Calculations with PBEsol in VASP 6.6.1 were used to find at which biaxial strain in the (001) plane the volume per atom of RbCu4Te3 (P4/mmm) came to 23.146 Å³, within 0.020 Å³. Runs were possible only at 0, +1.5, +3 and +4.5 %.

The first calculation was done at 0 % and gave 22.998 Å³. At this point the result was too low. It is known that stretching a crystal usually gives it more volume, so the search moved to +1.5 %. This gave 23.153 Å³. The result matched the target of 23.146 Å³ within the tolerance, and no further runs were made.